## Finding the thickness of a film with (10-10) faces that gives ZnSe (wurtzite) the minimum direct gap we want

Our goal here is a minimum direct gap of 2.28 eV for ZnSe (wurtzite), within 0.03 eV. We vary the thickness of a film with (10-10) faces and calculate each setting with PBEsol in GPAW. The settings we can actually compute are 3.4, 6.9, 10.3 and 13.8 Å, and that is the full list.

We start at 10.3 Å and get 1.70 eV.

That lands below the target. To see which way to go, we run a second time at 3.4 Å and get 2.29 eV.

We now hit 2.28 eV within the tolerance, which finishes the search after two runs.